Finding the biaxial strain in its plane that gives NbAlAs2Br2 (single layer) a set minimum direct gap

GPAW 26.7.0 calculations with HSE06@PBE guide the search. The target is a minimum direct gap of 1.459 eV for NbAlAs2Br2 (single layer), within 0.010 eV. We vary the biaxial strain in its plane. We take the structures as relaxed with PBEsol. We restrict the search to the settings we can compute, which are -1.6, -0.8, 0, +0.8 and +1.6 %.

The first run, at +1.6 %, gives 1.553 eV.
The first run used a setting at one end of the range and gave a value that is too high. Only settings on one side remain. The next run therefore uses 0 %, which gives 1.433 eV.
Between 0 % and +1.6 % the value crosses the target. At +0.8 %, inside this range, we find 1.505 eV.
The target of 1.459 eV sits between the results of 0 % and +0.8 %, two adjacent settings. Neither is close enough. So the search stops here. The nearer one is 0 %, which gives 1.433 eV. A straight line between them meets the target at about +0.29 %.

Read the table from top to bottom to follow the runs as they happened.

| strain (%) | minimum direct gap (eV) |
|---|---|
| 1.6 | 1.553 |
| 0 | 1.433 |
| 0.8 | 1.505 |